This search uses vdW-DF-cx in VASP 6.6.1 to calculate the volume per atom of 10 crystals that contain scandium, one at a time, until one comes to 12.407 Å³ within 0.600 Å³. For every candidate, the mean atomic mass is known in advance, as the table shows.

| candidate | structure | mean atomic mass (u) |
|---|---|---|
| ScAuSe2 | R-3m | 99.97 |
| ScBi | rock salt | 126.97 |
| Sc4AlInN6 | Cmmm | 33.81 |
| ScAuTe2 | R-3m | 124.28 |
| ScZn2Au | Heusler | 93.17 |
| ScSe | NiAs type | 61.96 |
| ScCu3 | I4/mmm | 58.90 |
| ScAuO2 | R-3m | 68.48 |
| Sc2InN3 | I4/mmm | 41.13 |
| Sc2Al2InN5 | C2/m | 32.87 |

Among crystals that contain scandium, a higher mean atomic mass has mostly gone with a larger volume per atom in earlier results. That is used here to pick candidates. The first candidate is Sc4AlInN6, with a volume per atom of 11.103 Å³. The result is below the target. Moving to a higher mean atomic mass, we try ScCu3 (58.90 u), which gives 13.788 Å³. Using a linear estimate, a mean atomic mass of about 46.00 u should hit the target. The best match left is Sc2InN3, with 41.13 u, and its result is 11.756 Å³. The search ends without a match. Based on the results so far and the rule guiding the search, the wanted crystal should have a mean atomic mass between 41.13 u and 58.90 u, but none of the untried candidates falls in that range. The closest result was Sc2InN3's, at 11.756 Å³. This took three runs in total.